**Choice of a crystal among films with (0001) faces that contain titanium by surface energy**

The task is to find, among 8 films with (0001) faces that contain titanium, one with a surface energy of 2.2 J/m² within 0.1 J/m². Candidates are calculated one by one with PBEsol in the unnamed plane-wave code. From earlier calculations, the candidates have the following values of mean nearest-neighbour distance:

```
candidate     crystal structure    film  mean nearest-neighbour distance (Å)
TiNiO3(0001)                R-3  18.1 Å                               1.8878
Ti4Al3(0001)             P6_3/m   6.7 Å                               2.7296
MgTiO3(0001)                R-3  18.5 Å                               1.8925
TiZnO3(0001)                R-3   4.6 Å                               1.8752
Ti(0001)                    hcp   9.2 Å                               2.7057
TiFeO3(0001)                R-3   9.2 Å                               1.8912
Ti3Ga(0001)            P6_3/mmc  16.1 Å                               2.7485
Ti2O3(0001)                R-3c   6.9 Å                               1.9084
```

Earlier results for films with (0001) faces that contain titanium show that those with a larger mean nearest-neighbour distance mostly have a higher surface energy. This guides the choice among the candidates.

First comes TiZnO3(0001). Its surface energy is 0.7 J/m². This is too low, so the next candidate has a larger mean nearest-neighbour distance: Ti3Ga(0001), at 2.7485 Å. It gives 2.2 J/m². The result lies within the tolerance, so this crystal is the one sought. The search took two runs.